### Searching crystals of two elements for a wanted minimum direct gap

Here the search runs over crystals, not settings: 10 crystals of two elements, each calculated in turn with PBEsol+D3 in GPAW 26.7.0, until one has a minimum direct gap of 3.034 eV within 0.100 eV. Before these calculations, the structures had been relaxed with a different method, PBE+D3(BJ).

Here are the candidates with their known mean atomic mass:

<table>
<tr><th>candidate</th><th>structure</th><th>mean atomic mass (u)</th></tr>
<tr><td>GaSe</td><td>P-6m2</td><td>74</td></tr>
<tr><td>SnS2</td><td>CdI2 type</td><td>61</td></tr>
<tr><td>InSe</td><td>C2/m</td><td>97</td></tr>
<tr><td>InSe</td><td>R3m</td><td>97</td></tr>
<tr><td>GaS</td><td>P6_3mc</td><td>51</td></tr>
<tr><td>BeCl2</td><td>CdI2 type</td><td>27</td></tr>
<tr><td>SiS2</td><td>P2_1/c</td><td>31</td></tr>
<tr><td>BiI3</td><td>R-3</td><td>147</td></tr>
<tr><td>CdCl2</td><td>R-3m</td><td>61</td></tr>
<tr><td>GeS2</td><td>P4_2/nmc</td><td>46</td></tr>
</table>

Earlier results for crystals of two elements show that those with a higher mean atomic mass mostly have a smaller minimum direct gap. We use this to guide the choice.

We start with InSe (R3m). Its minimum direct gap comes out as 0.202 eV.

This lies below the target. A crystal with a lower mean atomic mass comes next, namely GeS2 (46 u), and the result is 1.168 eV.

Too low. We pick a crystal with a lower mean atomic mass, BeCl2 (27 u), and get 6.154 eV.

A straight line through the last two results puts the target at a mean atomic mass of about 39 u. Of the crystals left, SiS2 (31 u) comes nearest, and it gives 2.990 eV.

This crystal meets the target within the tolerance, and the search ends after four runs.